I wanted to find, among 14 crystals of space group I-4m2 that contain phosphorus, one with a formation energy of -0.88 eV/atom give or take 0.04 eV/atom. Each candidate was calculated in turn with PBEsol in VASP 6.6.1. The table below lists the volume per atom of every candidate, as known from earlier calculations.

| candidate | volume per atom (Å³) |
|---|---|
| In3Sb2P | 31.3 |
| Al2InAs2P | 23.6 |
| CaMnIrP2 | 15.1 |
| Al3Ga4As6P | 22.4 |
| In5SbP4 | 27.1 |
| AlIn2As2P | 25.4 |
| B7PN6 | 6.6 |
| Al2BP3 | 17.3 |
| Ga3Sb2P | 25.5 |
| In2BAs2P | 21.9 |
| In2BP3 | 20.1 |
| Ga2BP3 | 17.0 |
| Sc2AsPO8 | 11.1 |
| SrLiGaP2 | 19.2 |

For crystals of space group I-4m2 that contain phosphorus, earlier results show that those with a larger volume per atom mostly have a higher formation energy, so I used that to guide the choice.

I started with Ga2BP3, which gives -0.22 eV/atom. This is too high, so a crystal with a smaller volume per atom is next: Sc2AsPO8, with 11.1 Å³. It gives -2.67 eV/atom. Fitting a straight line to the last two results, the target should be at a volume per atom of roughly 15.4 Å³. The closest remaining candidate is CaMnIrP2 (15.1 Å³), which gives -0.89 eV/atom. So this is the crystal I was looking for.